Finding the biaxial strain in the (11-20) plane that gives MoP (WC type) a target mean nearest-neighbour distance

The mean nearest-neighbour distance of MoP (WC type) should come to 2.4335 Å, within 0.0030 Å. Runs with MS1 in VASP 6.6.1 search for the biaxial strain in the (11-20) plane that gives it. Settings are limited to -2, -1, 0, +1 and +2 %.

A first run at -2 % yields 2.4175 Å. The value so far is too low. Since stretching a crystal usually moves its atoms apart, the next run uses -1 %, which gives 2.4331 Å. This is within tolerance of the target, so the search ends.